# Looking among crystals of two elements for a set transverse speed of sound

A transverse speed of sound of 4.920 km/s, to within 0.010 km/s, is wanted from among 8 crystals of two elements. The transverse speed of sound is worked out in Quantum ESPRESSO with PBE+D3(BJ), one crystal at a time.

The table lists the mean nearest-neighbour distance for each candidate, taken from earlier calculations.

```
candidate    structure  mean nearest-neighbour distance (Å)
CaCl2         fluorite                               2.8822
CdO          rock salt                               2.3691
SiC               Cmmm                               1.6230
TeSe11              C2                               2.4617
ZnO        zinc blende                               1.9854
InN        zinc blende                               2.1730
InN           wurtzite                               2.1703
ZnO           wurtzite                               1.9844
```

Earlier results for crystals of two elements show that those with a larger mean nearest-neighbour distance mostly have a lower transverse speed of sound. This guides the choice here, though the rule is drawn from crystals of two elements only.

1. Starting with InN (zinc blende), the result is 2.741 km/s.
2. Since the value is too low, ZnO (wurtzite) is chosen for its smaller mean nearest-neighbour distance of 1.9844 Å. Its result is 2.615 km/s.
3. Against the rule of thumb, ZnO (wurtzite) ends up further from the target. Clearly mean nearest-neighbour distance is not the only factor. The search goes on. Since the value is too low, SiC is chosen for its smaller mean nearest-neighbour distance of 1.6230 Å. Its result is 4.918 km/s.

This crystal is the one sought. The search is complete after three runs.